Which of the crystals of three elements reaches the wanted formation energy?

We search 16 crystals of three elements for one with a formation energy of −2.945 eV/atom, within 0.100 eV/atom, and calculate each candidate in turn with PBEsol in CP2K 2026.2. Previous calculations supply the mean nearest-neighbour distance for all candidates. We list them here.

| candidate | structure | mean nearest-neighbour distance (Å) |
|---|---|---|
| Hf5SnC6 | P-62m | 2.204 |
| W2SiC | P-6m2 | 2.289 |
| HfVSe4 | Pc | 2.469 |
| ZrTaN2 | P-6 | 2.152 |
| LiScO2 | P4_12_12 | 1.971 |
| Cu2ICl | R-3m | 2.644 |
| SrNbO3 | Pnma | 2.157 |
| ZrTiN2 | P-6m2 | 2.177 |
| CaAgGe | P-62m | 2.844 |
| Ga2In5As7 | R3m | 2.574 |
| Ge3SnTe4 | Cmmm | 3.004 |
| BaW2S6 | C2/m | 2.416 |
| ScCo6Ge6 | P6/mmm | 2.440 |
| LiInSn | half-Heusler | 2.818 |
| KHgS | C2/m | 2.830 |
| YTaO4 | Cmc2_1 | 1.986 |

Among crystals of three elements, a larger mean nearest-neighbour distance mostly goes with a higher formation energy, according to earlier results. This guides which candidate we try.

We begin with YTaO4 and obtain a formation energy of −3.326 eV/atom. This is too low, so we move to a crystal with a larger mean nearest-neighbour distance: SrNbO3, with 2.157 Å. It gives −2.934 eV/atom. This crystal matches the target of −2.945 eV/atom, and the search ends.